## A search among point defects in crystals that contain oxygen for a chosen maximum gap near the Fermi level

Which of 8 point defects in crystals that contain oxygen has a maximum gap near the Fermi level of 3.7 eV, within 0.3 eV? The maximum gap near the Fermi level is calculated for one candidate at a time, with HISS+SOC in the unnamed plane-wave code.

The distance to the site's neighbours of every candidate is known from earlier calculations. Here they are.

```
candidate     crystal structure                      defect  mean distance to neighbours (Å)
MgBi2O6                P4_2/mnm                    12.5% As                           1.8574
ZnAl2O4                  spinel                    12.5% Se                           2.1314
La2Zn2SbAsO2               P4mm  Cd-doped, cell of 32 atoms                           2.8553
BaTiO3                     P4mm  Sr-doped, cell of 40 atoms                           2.7837
Bi2SeO2                  I4/mmm                      20% Te                           3.5694
Bi2TeO2                  I4/mmm                      25% Sb                           2.0957
LaAsO4                   I4_1/a   P-doped, cell of 60 atoms                           1.5410
BaMg2P2O8                   R-3                      25% As                           1.6696
```

The choice is guided by earlier results. In point defects in crystals that contain oxygen, a larger distance to the site's neighbours mostly comes with a smaller maximum gap near the Fermi level.

We start with Bi2SeO2 with 20% Te. The result is 1.0 eV. The value is below the target. Next is Cd-doped La2Zn2SbAsO2, with a smaller distance to the site's neighbours of 2.8553 Å. It gives 1.0 eV. Too low. We move to a smaller distance to the site's neighbours and pick ZnAl2O4 with 12.5% Se (2.1314 Å). The result is 4.6 eV. The value is above the target. Next is Sr-doped BaTiO3, with a larger distance to the site's neighbours of 2.7837 Å. It gives 4.1 eV. After four runs, no match has turned up. The guiding rule, together with these results, places the wanted distance to the site's neighbours between 2.7837 Å and 2.8553 Å. No candidate left to try lies inside that window. Of all the crystals computed, Sr-doped BaTiO3 came nearest, with 4.1 eV.